Target mean nearest-neighbour distance for Mo2Se3S (P3m1): scan of biaxial strain in the (0001) plane

The mean nearest-neighbour distance of Mo2Se3S (P3m1) is to reach 2.4760 Å within 0.0020 Å. The biaxial strain in the (0001) plane needed is found by calculations with r2SCAN+D3(BJ) in VASP. Of all settings, only -3, -1.5, 0, +1.5 and +3 % can be used for runs.

First run at -3 % gives 2.4663 Å. As stretching a crystal usually moves its atoms apart, a value that is too low points to -1.5 %. That run gives 2.4757 Å. The search is complete after two runs, as this result lies within tolerance.